Adjusting thickness of a film with (110) faces to bring HgSe (zinc blende) to a target minimum direct gap

Aim of these runs: find the thickness of a film with (110) faces at which the minimum direct gap of HgSe (zinc blende) comes to 0.285 eV within 0.020 eV. Method: PBEsol, program: VASP 6.6.1. My calculations are restricted to 6.6, 8.8, 10.9 and 13.1 Å, so the answer has to come from those runs.

At 13.1 Å the first run gives 0.216 eV.

My first run was at one end of the range of settings, and its value came out too low. That leaves only settings on one side, so I ran 8.8 Å next. It gives 0.536 eV.

With the target between the values at 8.8 Å and 13.1 Å, I pick 10.9 Å between them. It gives 0.291 eV.

10.9 Å meets the target: 0.291 eV, after three runs.